We want the pressure that brings the volume per atom of TaSbO5 (I4mm) to 17.95 Å³, allowing 0.08 Å³ either way. Calculations with PBEsol in VASP settle this. The workflow supports runs at 0, 3, 6 and 12 GPa and at no other settings.

We start at 0 GPa, which gives 18.56 Å³.

With the value too high at this point, the physics helps: pressure lowers the volume per atom. Following that, the next setting is 3 GPa, which gave 18.13 Å³.

The last step went the right way but not far enough, so we go further, to 6 GPa. That gives 17.71 Å³.

This one does not resolve. The target, 17.95 Å³, falls between the results for the neighbouring settings 3 GPa and 6 GPa, and both are outside the tolerance. 3 GPa is the closer of the two, giving 18.13 Å³. A straight-line estimate places the target at about 4.3 GPa.